**The search for a specified longitudinal speed of sound among crystals that contain germanium**

Among 11 crystals that contain germanium, we seek one with a longitudinal speed of sound of 6.559 km/s (within 0.100 km/s). Candidates are calculated singly, with PET-OMat-S in UPET, until one meets this. The mean atomic mass of each candidate is known already. The values are these:

\begin{tabular}{lrr}
\hline
candidate & structure & mean atomic mass (u) \\
\hline
Ti2TaVSi4Ge4 & C222 & 60.9 \\
V3Co3Si2GeSn & Pm & 57.7 \\
ZnGeSb2 & I-42d & 95.4 \\
TaGe2B & P3m1 & 84.3 \\
Ti2Ni2SiGe & P2\_1/m & 52.3 \\
ZnGeN2 & R3m & 41.5 \\
ZrGe5Pb4 & I-4 & 128.3 \\
InFe2Co4Ge & P4/nmm & 66.9 \\
Cd2GeSnAs4 & P1 & 89.5 \\
Si2GeSn5 & I-42m & 90.3 \\
Ge2Sn2Te3Se & Cm & 105.6 \\
\hline
\end{tabular}

The choice is guided by earlier results for crystals that contain germanium, in which those with a higher mean atomic mass mostly have a lower longitudinal speed of sound. For the first candidate, Ti2TaVSi4Ge4, the longitudinal speed of sound comes out at 6.388 km/s. As the result lies below the target, the next choice is V3Co3Si2GeSn, with a lower mean atomic mass of 57.7 u. It gives 5.683 km/s. The result for V3Co3Si2GeSn runs against the expected tendency and moves away from the target. Other things besides mean atomic mass must play a part, so the search continues. Since the value falls short of the target, the next candidate should have a lower mean atomic mass. This is ZnGeN2, at 41.5 u, which yields 6.534 km/s. This is the crystal that was sought, so the search stops after three runs.